The task is to pick from 12 crystals of three elements the one whose formation energy is -3.38 eV/atom, to within 0.10 eV/atom. Each candidate in turn is calculated with PBEsol, using VASP 6.6.1.

We already know the mean nearest-neighbour distances from earlier calculations. They are:

```
candidate                  mean nearest-neighbour distance (Å)
Zn2Sn3S5 (I4/mmm)                                         2.50
Li3LaAg4 (Im-3m)                                          2.95
Sc4BiSb3 (Pm-3m)                                          2.92
Sc2CdSe4 (spinel)                                         2.63
CaHfO3 (cubic perovskite)                                 2.20
Ag2SnCl6 (Fm-3m)                                          2.62
Mg3Cu3Ag2 (C222)                                          2.69
ZrCuSi2 (P4/nmm)                                          2.53
In4Sb3P (Cm)                                              2.69
In3Pt3Sn2 (Pm)                                            2.71
V2ZnAl (P4/mmm)                                           2.58
Hf3NbO8 (Pmm2)                                            2.05
```

A guide for crystals of three elements: when the mean nearest-neighbour distance is larger, the formation energy is mostly higher. Earlier results show this.

1. The first candidate is Ag2SnCl6. Its formation energy comes out as -0.50 eV/atom.
2. That is too high. So we take a crystal with a smaller mean nearest-neighbour distance: Hf3NbO8, at 2.05 Å. It gives -3.33 eV/atom.

The target was -3.38 eV/atom, and this crystal meets it. We stop after two runs.